Finding a target minimum direct gap among crystals that contain lithium

Which of 9 crystals that contain lithium has a minimum direct gap of 0.43 eV, within 0.10 eV? The minimum direct gap is calculated with revTPSS in VASP, one candidate at a time. All structures were first relaxed with PBE. The calculations here used those structures. We already know the mean atomic mass of every candidate. The values are listed here.

\begin{tabular}{lrr}
\hline
candidate & structure & mean atomic mass (u) \\
\hline
LiGaO2 & P4/mmm & 27 \\
LiGaS2 & R3m & 35 \\
SrLi2Nb2O7 & I4/mmm & 33 \\
Li2IrReO6 & R-3 & 49 \\
Li2Nb2PbO7 & I4/mmm & 43 \\
LiAlO2 & P4\_12\_12 & 16 \\
BaLiBi & P-62m & 118 \\
LiTaNbHO6 & R3 & 38 \\
Sr2Li2Mg2O5 & P-3m1 & 29 \\
\hline
\end{tabular}

In earlier results for crystals that contain lithium, the mean atomic mass and the minimum direct gap mostly move in opposite directions. A higher mean atomic mass thus points to a smaller minimum direct gap. This guides the choice.

For Li2Nb2PbO7, the first candidate, the minimum direct gap is 2.09 eV. The result is too high. We turn to a higher mean atomic mass and choose Li2IrReO6 (49 u). It yields 0.49 eV. This meets the target of 0.43 eV, so the search ends here.